**Finding the biaxial strain in the (0001) plane that gives BN (P6_3/mmc) a chosen band gap**

Here we search for the biaxial strain in the (0001) plane that brings the band gap of BN (P6_3/mmc) to 3.472 eV, to within 0.008 eV. Each trial is a calculation with LDA in CP2K 2026.2. Only -0.75, 0, +0.75 and +1.5 % are available as settings for the runs, and any answer must be chosen from among them.

To get started, we calculate at +1.5 % and obtain 3.300 eV. Since the first run sat at the edge of the available settings and its value was too low, all remaining candidates lie on one side. Of these, +0.75 % comes next, and it gives 3.358 eV. From a linear estimate based on the latest two runs, the target should be reached at about −0.72 %. We choose −0.75 % as the nearest setting and obtain 3.468 eV. The result lies within the tolerance, which means the search is finished. Reaching 3.472 eV took three runs.

Before moving on, let us collect the runs we have just described in one table, keeping the order in which they were done.

| strain (%) | band gap (eV) |
|---|---|
| 1.5 | 3.300 |
| 0.75 | 3.358 |
| −0.75 | 3.468 |